The search is for a crystal among 14 crystals of space group Imm2 whose mean nearest-neighbour distance is 2.553 Å, within 0.020 Å. Candidates are calculated one at a time with PET-MAD-S 1.6 in UPET 0.3.1. The candidates and their known mean atomic masses are as follows.

| candidate | mean atomic mass (u) |
|---|---|
| TaNbTeC | 103.4 |
| Mg2Hg3Te4Se | 124.0 |
| ZrTiNbN3 | 45.7 |
| Ga3In2As3N2 | 69.2 |
| TaNbP2 | 84.0 |
| Al3Sb2As | 66.6 |
| Al2Ga3Sb5 | 87.2 |
| AlGa6InSb6As2 | 90.0 |
| Si2Sn | 58.3 |
| ZrHfNbN3 | 67.4 |
| Cs2NF | 74.7 |
| Ge4Sn | 81.8 |
| GeSnC14 | 22.5 |
| Hf2Ta2NbC5 | 87.2 |

The choice of candidates rests on earlier results for crystals of space group Imm2: in these, a higher mean atomic mass usually comes with a larger mean nearest-neighbour distance. Ga3In2As3N2 is taken first, with a result of 2.288 Å. The result is too low. The next candidate therefore has a higher mean atomic mass: AlGa6InSb6As2, at 90.0 u, which gives 2.594 Å. The value exceeds the target, so the search moves to a lower mean atomic mass, taking Al2Ga3Sb5 (87.2 u). Its result is 2.664 Å. With Al2Ga3Sb5, the value moved away from the target instead of toward it. Evidently the mean atomic mass is not the only factor, and the search goes on. Since the value is too high, Ge4Sn is chosen next for its lower mean atomic mass of 81.8 u. It yields 2.496 Å. The value falls short of the target, so the search moves to a higher mean atomic mass, taking TaNbP2 (84.0 u). Its result is 2.534 Å. The value matches 2.553 Å within the tolerance, so this is the crystal sought.